Among 15 crystals that contain yttrium, one with a formation energy of -2.4200 eV/atom, within 0.0900 eV/atom, is sought. Calculations with WC in Quantum ESPRESSO are run one candidate at a time.

Earlier calculations report the mean nearest-neighbour distance for all candidates. The values are collected in the following table.

```
candidate         structure  mean nearest-neighbour distance (Å)
Y2VAsO8               I-4m2                                 1.81
YAgTeS                 Pmm2                                 2.65
YAl3                  Fm-3m                                 2.94
YAg3                  Fm-3m                                 2.94
YAlCO                P6_3mc                                 2.00
La3YO                 Pm-3m                                 2.76
YAl2Si2               P-3m1                                 2.59
YZn               CsCl type                                 3.05
Y3TlC                 Pm-3m                                 2.64
YCuO3      cubic perovskite                                 2.03
YGaCO                P6_3mc                                 2.06
YAsO4              I4_1/amd                                 1.82
YInCO                P6_3mc                                 2.21
YScCO                P6_3mc                                 2.15
YNiC2                  Amm2                                 1.82
```

Among crystals that contain yttrium, a larger mean nearest-neighbour distance mostly goes with a higher formation energy. This follows from earlier results and guides the search. We start with La3YO, which gives -1.1843 eV/atom. The result is above the target. The next choice is YCuO3, with a smaller mean nearest-neighbour distance of 2.03 Å. It gives -1.9079 eV/atom. This is too high, so the next candidate has a smaller mean nearest-neighbour distance: Y2VAsO8, with 1.81 Å. It gives -2.7400 eV/atom. The result is below the target. The next choice is YAlCO, with a larger mean nearest-neighbour distance of 2.00 Å. It gives -1.7119 eV/atom. The value exceeds the target. YAsO4, whose mean nearest-neighbour distance is smaller at 1.82 Å, is calculated next. It gives -2.3799 eV/atom. The value fits the target within the tolerance. The search ends after five runs.